We ask at which pressure the lattice parameter c of CaMgSO (R3m) reaches 16.940 Å, within 0.020 Å, and answer with PBEsol calculations in GPAW. Runs are available at 0, 2.5, 5 and 7.5 GPa and at no other setting.

The search begins at 0 GPa, which gives 17.332 Å.

It is known that pressure usually shortens the lattice parameters. As the present result is too high, the search continues with 2.5 GPa and finds 17.187 Å.

Drawing a straight line through the last two results places the target near 6.8 GPa. We take 7.5 GPa, the nearest setting we can use, and obtain 16.945 Å.

The result lies within the tolerance, which ends the search after three runs.